This section looks for the share of In replaced by Sc at which the band gap of InCuO2 (R-3m) is 1.776 eV, within 0.100 eV. All runs use optPBE-vdW in VASP. The accessible settings are limited to 0, 33.3, 66.7 and 100 %, and no intermediate values can be run.

The search starts at 0 %, which gives 0.281 eV. Because the opening run used the extreme setting and fell short of the target, the remaining options all lie on one side of it. Next in line is 33.3 %, with a result of 1.020 eV. From a linear estimate through the last two runs, the target lies near 67 %. The run at 66.7 %, the closest available, gives 1.737 eV. This is within the tolerance of the target, and the search ends.